Target: a volume per atom of 8.86 Å³ for GaAlN2 (P4/mmm), within 0.01 Å³. The setting varied is strain along [110] under uniaxial stress, and each run uses PBEsol in Quantum ESPRESSO. No settings other than -1.5, -0.75, 0, +0.75 and +1.5 % are available for calculation.

The first run, at +1.5 %, gives 8.95 Å³. 0 % is chosen next because the value is too high and stretching a crystal usually gives it more volume. It gives 8.89 Å³.

By a linear estimate the target lies at about -0.75 %. The nearest setting is -0.75 %, and it returns 8.86 Å³. That meets the target of 8.86 Å³ within the tolerance, and the search stops after three runs.